Searching point defects in crystals that contain magnesium for a target defect formation energy

We search among 9 point defects in crystals that contain magnesium for one with a defect formation energy of 1.940 eV within 0.200 eV, computing one candidate at a time with PBE in SIESTA. Before the search starts, we list the maximum shift of a host atom of each candidate from earlier calculations.

| candidate | crystal structure | defect | max. shift of a host atom (Å) |
|---|---|---|---|
| MgZnO2 | P3m1 | O vacancy (next to 3 Mg and 1 Zn), cell of 35 atoms | 0.297 |
| MgO | wurtzite | Cu interstitial, cell of 37 atoms | 0.931 |
| Y2MgTe4 | P-6m2 | Y vacancy, cell of 27 atoms | 0.443 |
| MgAlInO4 | R3m | O interstitial, cell of 29 atoms | 0.836 |
| Mg2ZnO3 | P-3m1 | Mg-on-Zn antisite, cell of 24 atoms | 0.022 |
| Mg3ZnF8 | Pmmm | Zn-on-Mg antisite (site 2 of 3), cell of 36 atoms | 0.034 |
| MgF2 | P4_2/mnm | Mg vacancy, +1.5% biaxial strain in the (001) plane, cell of 23 atoms | 0.166 |
| MgGeN2 | R3m | N vacancy (next to 3 Ge and 1 Mg), cell of 27 atoms | 0.054 |
| Mg4InSb | R-3m | Mg-on-In antisite, cell of 24 atoms | 0.027 |

Earlier results for point defects in crystals that contain magnesium show that those with a larger maximum shift of a host atom mostly have a higher defect formation energy. This guides the choice of the next candidate. The first candidate is the Cu interstitial in MgO, and its defect formation energy comes out as 5.126 eV. To lower the result, we pick the O interstitial in MgAlInO4, whose maximum shift of a host atom is smaller at 0.836 Å. The calculation gives 1.843 eV. The result lies within the tolerance. We take this crystal as the answer and end the search.